The task is to find the strain along [010] under uniaxial stress at which CuAuSn8 (C222) has a uniaxial stress of -0.305 GPa, to within 0.040 GPa. Each run uses SevenNet-0 in SevenNet 0.13.0. Runs can only be done at -1.6, -0.8, +0.8 and +1.6 %. Nothing in between is available.

A first run at +0.8 % gives a value of 0.231 GPa.
So far the result is too high. It is known that more stretching needs more tensile stress. This points to -0.8 % as the next setting, and it gives -0.215 GPa.
The value moved toward the target without reaching it. Going further, to -1.6 %, gives -0.419 GPa.
No available setting meets the tolerance. The neighbours -1.6 % and -0.8 % bracket -0.305 GPa, and of these -0.8 % comes closest at -0.215 GPa. Linear interpolation puts the target near -1.15 %.